**On the biaxial strain in the (001) plane needed for a given density in Sc2GeTe2Se2 (I-4m2)**

Which biaxial strain in the (001) plane gives Sc2GeTe2Se2 (I-4m2) a density of 5.35 g/cm³, within 0.02 g/cm³, is determined here by calculations with PBEsol in GPAW. Runs could be performed at -2, -1, 0, +1 and +2 % and at no other settings.

The first run, at −2 %, gives 5.65 g/cm³. Here the value was too high, and stretching a crystal usually lowers its density. The next setting chosen on that basis was 0 %, giving 5.45 g/cm³. On a straight line through the two latest results, the target falls at about +1.0 %, and the run at +1 %, the nearest available setting, gives 5.36 g/cm³. The result falls within the tolerance, which concluded the search.